### Setting the shear strain between [001] and [100] to reach a target band gap in SrSi6N8 (Imm2)

This section finds the shear strain between [001] and [100] that gives SrSi6N8 (Imm2) a band gap of 3.10 eV, within 0.01 eV. All runs used PBEsol as implemented in Quantum ESPRESSO. Only 0, +1.5, +3 and +4.5 % are available as settings for the runs.

At 0 %, the result is 3.12 eV.
The first run, at one end of the range of settings, gave a value above the target. All remaining settings lay on one side of it. We therefore ran +3 % next, which gave 3.07 eV.
From a straight line through the last two results, the target lies at about +1.2 %. At +1.5 %, the closest setting, the value is 3.10 eV.
The search stops here, since the result matches 3.10 eV within the tolerance.

The table summarizes the runs described above in chronological order.

```
strain (%)  band gap (eV)
0                    3.12
3                    3.07
1.5                  3.10
```